The task is to find, among 12 crystals that contain silicon, a crystal whose effective electron mass is 4.2 mₑ to within 0.2 mₑ. Each candidate is calculated separately using VASP with PBEsol.

Before choosing, I collected the minimum direct gap of each candidate from earlier calculations, as shown in the following table.

```
candidate,structure,minimum direct gap (eV)
Si2PbN4,P2_1/m,1.0
Si7SnC8,F-43m,1.3
Zn2MoSiO7,Cm,2.3
SnSiO4,P-3m1,1.8
KGaSiO4,P6_3,4.1
CdAg2SiSe4,I-4,0.7
Si4GeSnN8,P1,2.9
K2Ag2SiGeO6,C2,1.4
TiSi2GeO8,P3,4.5
Na2Si2Se5,Cmcm,2.5
Si2Ge3PbN8,C2,1.4
TiSi2GeO8,P3m1,4.6
```

To choose the next candidate, I relied on earlier results for crystals that contain silicon: in these, a larger minimum direct gap mostly comes with a larger effective electron mass. First I calculated Si2Ge3PbN8, and the effective electron mass is 0.2 mₑ. The value is below the target. I therefore chose TiSi2GeO8 (P3m1), with its larger minimum direct gap of 4.6 eV, and got 4.2 mₑ. This meets the target: TiSi2GeO8 (P3m1) gives 4.2 mₑ, after two runs in total.